At which pressure does the lattice parameter c of Ge8Te3Se2S3 (C2/m) reach 6.7210 Å, within 0.0200 Å? Calculations with PBE in GPAW 26.7.0 are used to find it. Runs are possible at 0, 1.5, 3, 4.5 and 6 GPa only.

The search begins at 4.5 GPa, which gives 6.7824 Å. The result so far is too high, and pressure usually shortens the lattice parameters. This points to 6 GPa. Result: 6.7319 Å. That meets the target of 6.7210 Å. Search complete.